### The search for a specified density of states near the Fermi level among crystals that contain hafnium

We look among 10 crystals that contain hafnium for one with a density of states near the Fermi level of 0.412 states/eV per atom, within 0.040 states/eV per atom. The candidates are calculated one after the other with OFR2, using VASP 6.6.1. The crystal structures had been relaxed beforehand with another method, r2SCAN. The mean atomic mass is already known for every candidate and is listed in the table below.

| candidate | structure | mean atomic mass (u) |
|---|---|---|
| Hf2Mo | I4/mmm | 151 |
| Hf2Ge | I4/mcm | 143 |
| Hf4CN | Cmmm | 123 |
| HfTaNbRu3 | P4mm | 126 |
| Hf2AlN | P6_3/mmc | 99 |
| Hf2Ta3 | C2/m | 180 |
| Hf2Co4Si3Ge | Amm2 | 75 |
| Hf2SiGe3 | C2 | 100 |
| Hf2Nb2CN3 | P4mm | 75 |
| BaSrHfNbO6 | F-43m | 59 |

The choice is guided by earlier results for crystals that contain hafnium, in which those with a higher mean atomic mass mostly have a higher density of states near the Fermi level as well.

The first candidate is Hf2AlN, whose density of states near the Fermi level comes out as 0.345 states/eV per atom. As the result lies below the target, the next choice is Hf2SiGe3, with a higher mean atomic mass of 100 u. It gives 0.320 states/eV per atom. Contrary to the rule of thumb, Hf2SiGe3 takes us further from the target. Clearly mean atomic mass is not the only factor, and we continue. Since the value falls short of the target, the next candidate should have a higher mean atomic mass. This is Hf4CN, at 123 u, which yields 0.441 states/eV per atom. Since this agrees with 0.412 states/eV per atom, the crystal sought has been found, after three runs.